The question is at which biaxial strain in the (0001) plane the density of WTeS (R3m) reaches 8.89 g/cm³, within 0.01 g/cm³. We answer it with r2SCAN+rVV10 calculations in VASP 6.6.1. Keep in mind that the calculations are available at -0.5, 0, +0.5 and +1 % and at no other settings.

A first calculation at 0 % returns 8.83 g/cm³. At this point the result is too low. It is known that stretching a crystal usually lowers its density. Following that, the next run uses -0.5 %, and the value there is 8.89 g/cm³. This is acceptably close to the target of 8.89 g/cm³, so the search is complete.